**Finding the biaxial strain in the (0001) plane that gives ZnCd4Se2S3 (R3m) the wanted volume per atom**

For ZnCd4Se2S3 (R3m), I'm looking for the biaxial strain in the (0001) plane that gives a volume per atom of 27.4 Å³ ± 0.1 Å³, using MACE-MPA-0 in MACE. The runs are limited to the following settings: 0, +0.8, +1.6 and +2.4 %.

Starting at 0 % gives 26.5 Å³. Stretching a crystal usually gives it more volume. Given that the value is too low, +0.8 % is the sensible next setting, and it gives 26.8 Å³. Drawing a straight line through the last two results puts the target near +2.40 %. I ran the nearest setting, +2.4 %, and got 27.4 Å³. Close enough to the target of 27.4 Å³. Done after three runs.

The table below lists every run so far, oldest first.

\begin{tabular}{lr}
\hline
strain (\%) & volume per atom (Å³) \\
\hline
0 & 26.5 \\
0.8 & 26.8 \\
2.4 & 27.4 \\
\hline
\end{tabular}